## Finding a chosen formation energy among crystals that contain carbon

Goal: among 12 crystals that contain carbon, find one with a formation energy of 0.41 eV/atom (tolerance 0.03 eV/atom). Each candidate is calculated separately in the unnamed plane-wave code at the rVV10 level.

Candidates with their known mean atomic mass:

| candidate | structure | mean atomic mass (u) |
|---|---|---|
| Si5Ge2C5 | Cm | 28.8 |
| AgCSN | P2_1/m | 41.5 |
| H3SeC4 | P2_1/c | 16.3 |
| H8Se3C16 | P2_12_12_1 | 16.2 |
| H27SeC17 | P-1 | 6.9 |
| CdH6C2 | P2_1/c | 15.8 |
| H2SeC6S2I2 | P-1 | 36.2 |
| PTeH2C8F3 | P-1 | 20.9 |
| GePb6C5 | P3m1 | 114.7 |
| Pt2Si3Sn2C3 | P3m1 | 74.8 |
| Si2GeC3 | P3m1 | 27.5 |
| InAuB2C2 | P-3m1 | 59.6 |

For crystals that contain carbon, earlier results link a higher mean atomic mass with a higher formation energy in most cases. Candidates are picked with this in mind.

Beginning with H3SeC4 gives 0.08 eV/atom. To bring the value up, AgCSN is chosen (mean atomic mass 41.5 u, higher). Result: 0.18 eV/atom. The result is below target. Next comes InAuB2C2, whose mean atomic mass is higher at 59.6 u, and it gives 0.40 eV/atom. This is the crystal that was looked for, so the search stops here.